There are 10 crystals with the fluorite structure to choose from. We want one whose volume per atom is 22.3 Å³, to within 0.5 Å³. The volume per atom is calculated for each candidate in turn, with SIESTA at the PBEsol level. For all candidates, the mean atomic mass is known in advance:

```
candidate	mean atomic mass (u)
CdF2	50.14
PtSn2	144.17
CuSn2	100.32
PdO2	46.14
MgF2	20.77
NiW2	142.12
HfO2	70.16
PO2	20.99
TiH2	16.63
TiAl2	33.94
```

The choice is guided by earlier results for crystals with the fluorite structure. They show that a higher mean atomic mass mostly comes with a larger volume per atom. Candidate 1 is PdO2. It gives 10.0 Å³. Too low. We move to a higher mean atomic mass and try PtSn2 (144.17 u). The result is 22.5 Å³. This crystal matches the target within the tolerance. The search is done.